At what strain along [010] under uniaxial stress does the transverse strain of MgSnO2 (P2_1/m) reach −0.212 %, to within 0.020 %? Calculations with PBEsol in VASP answer the question. Only certain settings are open to the calculations here, namely -1, -0.5, +0.5 and +1 %.

Starting at −0.5 %, we obtain 0.099 %. Because a crystal that is stretched in one direction usually shrinks across it, a value that is too high points towards +0.5 %. Running that setting yields −0.101 %. Drawing a straight line through the two most recent results puts the target near +1.05 %. We run at +1 %, the closest setting on offer, and get −0.209 %. The search is over: the run at +1 % gives −0.209 %, which meets the target of −0.212 %. It took three runs.